## The biaxial strain in the (001) plane that gives NaLaZr2O6 (Imm2) a chosen maximum zone-centre phonon frequency without LO shift

Runs with SevenNet-0 in SevenNet 0.13.0 determine the biaxial strain in the (001) plane at which NaLaZr2O6 (Imm2) has a maximum zone-centre phonon frequency without LO shift of 727.28 cm⁻¹, within 2.00 cm⁻¹. Only the settings 0, +1.2, +2.4 and +3.6 % are available for this search.

At 0 %, the first calculation gives 747.61 cm⁻¹. The first result, from a setting at the end of the range, lies above the target. The remaining settings all lie on one side, and the search picks +2.4 % from them. This run returns 727.13 cm⁻¹.

This meets the target of 727.28 cm⁻¹ within the tolerance, so no further run follows. Interpolation between the runs places exactly 727.28 cm⁻¹ at about +2.38 %.